Tuning the lattice parameter c of Sc2AlN3 (P-3m1) through the share of N replaced by Si

Question: at which share of N replaced by Si does the lattice parameter c of Sc2AlN3 (P-3m1) reach 8.29 Å, within 0.04 Å? Calculations with PBEsol in VASP answer it. The only available settings are 0, 3.7, 8.33 and 16.67 %.

A first run at 0 % yields 7.48 Å.

The opening run took the outermost setting and fell short of the target. This leaves a single direction open. Moving to 8.33 % gives 7.55 Å.

The last step moved toward the target but fell short, so the next run is at 16.67 %, further on. It gives 8.31 Å.

This meets the target of 8.29 Å within tolerance, and no further runs are needed.

An interpolation between runs gives about 16.45 % for exactly 8.29 Å.